## Finding the pressure that gives HgPbTe2 (R-3m) a chosen Fermi velocity

We want to find the pressure at which HgPbTe2 (R-3m) has a Fermi velocity of 7.2 ×10⁵ m/s, within 0.1 ×10⁵ m/s. To find it, we use calculations with optB88-vdW, carried out in CP2K 2026.2. Calculations are available only at the following settings: 0, 1, 2 and 4 GPa.

At 0 GPa, the first calculation gives 6.2 ×10⁵ m/s.

Since the first run already sat at one end of the range of settings and its value was too low, the remaining candidates all lie on one side of it. Of these, 1 GPa comes next, and it gives 6.5 ×10⁵ m/s.

If we draw a straight line through the last two results, it meets the target near 3.3 GPa. We run at 4 GPa, the closest setting available, and obtain 7.2 ×10⁵ m/s.

With this, the target of 7.2 ×10⁵ m/s is met within the tolerance, and the search is complete.